At what pressure does the lattice parameter b of Zn2HgSe3 (Immm) reach 5.3561 Å, within 0.0070 Å? Calculations with PET-OMAD-S in UPET 0.3.1 are used to answer this. The settings open to calculation are restricted to 0, 2.5, 5 and 7.5 GPa.

At 0 GPa, the starting point, the result is 5.4160 Å.

Given that pressure usually shortens the lattice parameters, a value that is too high points towards 5 GPa. The run at that setting gives 5.3117 Å.

The straight line through the two most recent results meets the target at about 2.9 GPa. The nearest possible setting is 2.5 GPa, and it gives 5.3571 Å.

This falls within the tolerance of the target, so the search ends.

For reference, the runs are set out below in the order in which they were made.

| pressure (GPa) | b (Å) |
|---|---|
| 0 | 5.4160 |
| 5 | 5.3117 |
| 2.5 | 5.3571 |